### TaAlO4 (Pbcn): strain along [010] under uniaxial stress needed for a given uniaxial stress

Target: uniaxial stress of 6.0 GPa for TaAlO4 (Pbcn), within 0.6 GPa. Setting to vary: strain along [010] under uniaxial stress. Calculations with PET-OMat-S in UPET 0.3.1. Settings are limited to -2, -1, +1 and +2 %. Other values cannot be run.

Initial setting −2 %. Got −6.5 GPa. Value too low at this point. More stretching needs more tensile stress, so we try −1 % next. The run gives −3.2 GPa.

A line through the last two points hits the target near +1.8 %. Closest option is +2 %. Got 5.9 GPa. This is within the tolerance of the target. The search ends.